We sought which of 9 phosphorus-doped crystals has a substitution energy of 1.11 eV, within 0.20 eV, calculating the substitution energy one candidate at a time with SevenNet-l3i5 in SevenNet. From earlier calculations, the change in volume per atom is available for all candidates. These values are listed below.

```
candidate  crystal structure                     defect  change in volume (%)
Nb4N5                   I4/m  P-doped, cell of 36 atoms                   1.7
Ga3InO6                   Cm  P-doped, cell of 30 atoms                   5.0
CoSbS                  P2_13  P-doped, cell of 48 atoms                  -0.3
Nb3AlCN3                Pmm2  P-doped, cell of 32 atoms                   3.5
Cu8SbAs3                Amm2  P-doped, cell of 24 atoms                  -0.9
HfTiCN                   R3m  P-doped, cell of 28 atoms                   3.1
C                    diamond  P-doped, cell of 32 atoms                   3.9
Al2O3                   R-3c  P-doped, cell of 40 atoms                   4.6
Mg5ZnO6                 C2/m  P-doped, cell of 24 atoms                   7.3
```

Earlier results for phosphorus-doped crystals show that those with a larger change in volume per atom mostly have a higher substitution energy. This guides the choice among the candidates. Calculated first, P-doped Mg5ZnO6 has a substitution energy of 6.11 eV. The value lies above the target, and the next candidate, P-doped Nb3AlCN3, has a smaller change in volume per atom of 3.5 %. It yields 0.55 eV. On a linear estimate, the target should be met at a change in volume per atom near 3.9 %. P-doped C, with a change in volume per atom of 3.9 %, is the nearest of the remaining crystals and gives 3.42 eV. The search therefore concludes without finding a suitable crystal. According to the guiding rule and the values obtained so far, the change in volume per atom of the wanted crystal should lie between 3.5 % and 3.9 %, but every untried candidate lies outside this window. The nearest value, 0.55 eV, was found for P-doped Nb3AlCN3.